# Crystals that contain oxygen screened by mean nearest-neighbour distance

We have 9 crystals that contain oxygen to choose from. We want one with a mean nearest-neighbour distance of 1.6129 Å, give or take 0.0200 Å. Each candidate is calculated in turn with PBEsol in VASP.

The mean atomic mass is already known for every candidate. Here it is:

```
candidate,structure,mean atomic mass (u)
CaSnO3,cubic perovskite,41.36
NaSn2BiO6,Cmm2,56.54
LaAsO4,I4_1/a,46.30
Na3LiC2O6,Cm,16.33
NbVAg6O8,C2,57.44
ScAl2GaO6,R32,26.46
CaSn2PbO6,Fm-3m,58.07
KLaSiCO6,Pmn2_1,31.41
Zr2HfTiO8,P-42m,44.73
```

Earlier results for crystals that contain oxygen show that those with a higher mean atomic mass mostly have a larger mean nearest-neighbour distance. We use this to guide the choice. We start with CaSnO3. The result is 2.1783 Å. This is too high, so we go to a crystal with a lower mean atomic mass. That is ScAl2GaO6, with 26.46 u. Its result is 1.9156 Å. That is too high. So next we pick a crystal with a lower mean atomic mass: Na3LiC2O6, at 16.33 u. It gives 1.6151 Å. This is the crystal we were looking for.